To find the biaxial strain in the (0001) plane giving GaInP2 (P3m1) a mean nearest-neighbour distance of 2.399 Å (tolerance 0.002 Å), a series of PBEsol calculations was run in VASP 6.6.1. Only the settings -3, -1.5, 0, +1.5 and +3 % can be run.

The search starts at 0 %, with a result of 2.423 Å.

Stretching a crystal usually moves its atoms apart, and the value so far is too high. The next run accordingly uses −1.5 % and yields 2.412 Å.

A linear estimate from the last two points puts the target near −3.3 %. The run at −3 %, the closest available setting, gives 2.400 Å.

This meets the target of 2.399 Å within the tolerance, and the search stops here.